Our task is to find the biaxial strain in the (001) plane for which the mean nearest-neighbour distance of Si2GeSn (Cm) comes to 2.447 Å, allowing a deviation of 0.001 Å. The calculations are done with SevenNet-0 in SevenNet 0.13.0. Keep in mind that the search is limited to the settings -1, -0.5, 0, +0.5 and +1 %, because runs can only be carried out at these.

To start, we try 0 %, which gives 2.451 Å. The result so far is too high. Since stretching a crystal usually moves its atoms apart, the next setting should lie on the side that corrects this, so we ran -0.5 %, which gave 2.447 Å. That is close enough to the target of 2.447 Å, and no further runs were needed. In total the search took two runs.